### Finding the biaxial strain in the (001) plane that gives AlGaIn2O6 (Cm) the density we want

We want to find the biaxial strain in the (001) plane at which AlGaIn2O6 (Cm) has a density of 5.596 g/cm³, give or take 0.009 g/cm³. To get there, we run MACE-MPA-0 in MACE. Keep in mind that the choices are -0.75, 0, +0.75 and +1.5 %. We can't do a run at any other setting.

Our first run is at +0.75 %, and it comes out at 5.542 g/cm³. The value so far is too low, and we know that stretching a crystal usually lowers its density. That points us to -0.75 %, which gives 5.657 g/cm³. If you draw a straight line through the last two points, it reaches the target near +0.05 %. So we go to 0 %, the closest available, and get 5.599 g/cm³. This is close enough to 5.596 g/cm³, within the tolerance, so the search is done after three runs.